**Finding a crystal with a chosen electron affinity among films with (001) faces**

The question here is which of 13 films with (001) faces has an electron affinity of 4.54 eV, within 0.09 eV. The electron affinity is calculated one candidate at a time with PBEsol in VASP. Structural relaxation had been done separately, with PBE, prior to the calculations reported here.

The table below gives the band gap of the candidates, as obtained in earlier calculations.

| candidate | crystal structure | film | band gap (eV) |
|---|---|---|---|
| PdTe2(001) | Pa-3 | 6.8 Å | 0.2 |
| MgF2(001) | Pa-3 | 10.0 Å | 5.3 |
| CaMoO4(001) | I4_1/a | 11.6 Å | 3.3 |
| TiCu4S4(001) | I-42m | 21.4 Å | 0.9 |
| GeSnO4(001) | P2_1/c | 10.3 Å | 1.0 |
| HfO2(001) | P2_1/c | 10.6 Å | 4.2 |
| PtSnSe(001) | P2_13 | 12.7 Å | 0.4 |
| NaBiO2(001) | C2/c | 4.8 Å | 2.3 |
| PbS(001) | rock salt | 6.0 Å | 1.6 |
| BiF3(001) | Pnma | 7.6 Å | 4.4 |
| ScAl2InO6(001) | P2_1/c | 10.3 Å | 1.7 |
| MgGeO3(001) | C2/c | 10.3 Å | 2.0 |
| GeTe(001) | Pnma | 4.3 Å | 0.6 |

Since earlier results for films with (001) faces show that a larger band gap mostly goes with a smaller electron affinity, the band gap serves as a guide in this search.

Starting with PbS(001), we obtain an electron affinity of 3.00 eV.

To bring the value up, we go to a smaller band gap. The candidate PdTe2(001), at 0.2 eV, gives 4.77 eV.

A straight line through the last two results places the target at a band gap of about 0.4 eV. The closest remaining candidate is PtSnSe(001) (0.4 eV), which gives 4.74 eV.

Since the value is too high, the next candidate is GeTe(001), with a larger band gap of 0.6 eV. Its result is 4.04 eV.

According to the search rule and the results of the four runs made so far, the wanted band gap lies between 0.4 eV and 0.6 eV. None of the crystals not yet tried lies in that range. The search therefore ends without a match, the closest result being that of PtSnSe(001) at 4.74 eV.